The aim is to identify which of 9 crystals with the rock-salt structure has a shear modulus of 115.9 GPa, within 5.0 GPa. The shear modulus is calculated for one candidate at a time, using GFN1-xTB in tblite.

The table below lists the previously calculated mean nearest-neighbour distance for each of the candidates.

| candidate | mean nearest-neighbour distance (Å) |
|---|---|
| BeSe | 2.466 |
| BAs | 2.257 |
| CuCl | 2.558 |
| AgCl | 2.790 |
| BN | 1.761 |
| AgBr | 2.929 |
| TiC | 2.140 |
| SiGe | 2.639 |
| VC | 2.061 |

In earlier results for crystals with the rock-salt structure, those with a larger mean nearest-neighbour distance have mostly shown a lower shear modulus. The search makes use of this relation when selecting candidates. The first calculation is carried out for CuCl and yields a shear modulus of 25.4 GPa. Being below the target, this result points to a crystal with a smaller mean nearest-neighbour distance. BAs, whose mean nearest-neighbour distance is 2.257 Å, gives 82.2 GPa. On a linear estimate from the last two results, the target corresponds to a mean nearest-neighbour distance of about 2.078 Å. The candidate nearest to this is VC, at 2.061 Å, and the calculation gives 115.4 GPa. This is the crystal that was sought, and the search concludes here.